An elastic constant C33 of 192.7 GPa, within 10.0 GPa, was sought among 10 crystals of space group P3m1 by calculating one candidate at a time with MACE-MPA-0 in MACE. For each candidate, the mean nearest-neighbour distance is known from previous calculations and is shown in the table below.

\begin{tabular}{lr}
\hline
candidate & mean nearest-neighbour distance (Å) \\
\hline
Ba4AlGa3Si4H4 & 2.1596 \\
Zn6TeSe3S2 & 2.4412 \\
MgCd2Cu3O6 & 2.0222 \\
NiPdGe & 2.4285 \\
HfMoC & 2.1768 \\
HfTa2NbN4 & 2.2120 \\
LiInTe2 & 2.7525 \\
In3NiAg2Au9 & 2.7308 \\
TiTa2SiC4 & 1.9906 \\
Zn5CuO6 & 1.9926 \\
\hline
\end{tabular}

Among crystals of space group P3m1, a larger mean nearest-neighbour distance has been found in earlier results to go mostly with a lower elastic constant C33, and the choice of candidates was guided accordingly.

The calculation for TiTa2SiC4, taken first, gave 265.8 GPa. This result is too high, so a candidate with a larger mean nearest-neighbour distance was taken next: Ba4AlGa3Si4H4, with a mean nearest-neighbour distance of 2.1596 Å. It gave 70.1 GPa. Drawing a straight line through the last two results gives a mean nearest-neighbour distance of about 2.0537 Å. Calculation of MgCd2Cu3O6, the nearest remaining candidate at 2.0222 Å, yielded 153.8 GPa. As the value fell short of the target, Zn5CuO6, whose mean nearest-neighbour distance is smaller at 1.9926 Å, was calculated next and gave 187.3 GPa. With this, the sought crystal was found after four runs in total.